# Crystals that contain scandium screened for transverse speed of sound

We calculate the transverse speed of sound of 14 crystals that contain scandium one after the other with PBEsol in VASP, until a value lies within 0.100 km/s of 3.013 km/s.

Known values of mean atomic mass for all candidates:

| candidate | structure | mean atomic mass (u) |
|---|---|---|
| Sc3AlN4 | Cmmm | 27.2 |
| Sc2Sn2O7 | C2/m | 39.9 |
| ScPdP | half-Heusler | 60.8 |
| Sc2NiPdSb2 | P-4m2 | 83.1 |
| YScTa2O8 | P1 | 52.0 |
| ScTaO4 | Pc | 48.3 |
| MgScAg2 | Heusler | 71.3 |
| Li3ScPd4 | Im-3m | 61.4 |
| Sc3InN4 | C2/m | 38.2 |
| YSc2N3 | P-3m1 | 36.8 |
| Sc2Ga3InN6 | P-3m1 | 41.5 |
| ScC2 | P6/mmm | 23.0 |
| ScBN2 | P4/mmm | 20.9 |
| Sc2Al5Rh | I4/mmm | 41.0 |

Within crystals that contain scandium, earlier results link a higher mean atomic mass to a lower transverse speed of sound in most cases. Candidates are chosen with this in mind.

The first candidate is Li3ScPd4, with a transverse speed of sound of 2.398 km/s. That is too low, so a crystal with a lower mean atomic mass comes next: YScTa2O8, with a mean atomic mass of 52.0 u. It gives 3.044 km/s. The search therefore ends: this is the crystal sought.